Among 10 crystals that contain manganese, we looked for one with a minimum optical phonon frequency of 34 cm⁻¹, within 3 cm⁻¹. The minimum optical phonon frequency was calculated with MACE-MPA-0 in MACE, candidate by candidate. We started from earlier results. The table gives the bulk modulus for each candidate.

| candidate | structure | bulk modulus (GPa) |
|---|---|---|
| MnFe5 | P-3m1 | 59.9 |
| Mn4CdO8 | C2/m | 93.8 |
| Mn3In2Ru3C2 | P4mm | 172.2 |
| Mn3Ni8Pt | C2/m | 191.3 |
| Mn3Ni4Pd | Cmmm | 142.5 |
| Mn3FeNi12 | Im-3m | 196.8 |
| V5Mn5Si6 | P31m | 156.5 |
| MnGeO3 | R3c | 150.6 |
| CaMnPBr | P4/mmm | 47.1 |
| Mn4AlGaC2 | P-6m2 | 123.3 |

Among crystals that contain manganese, a higher bulk modulus had mostly gone with a higher minimum optical phonon frequency in earlier results. We used this to choose.

MnFe5 was calculated first. The minimum optical phonon frequency was 59 cm⁻¹. This was too high. We picked CaMnPBr, with a lower bulk modulus of 47.1 GPa. The result was 33 cm⁻¹. This was the one. It met the target of 34 cm⁻¹, and the search ended after two runs.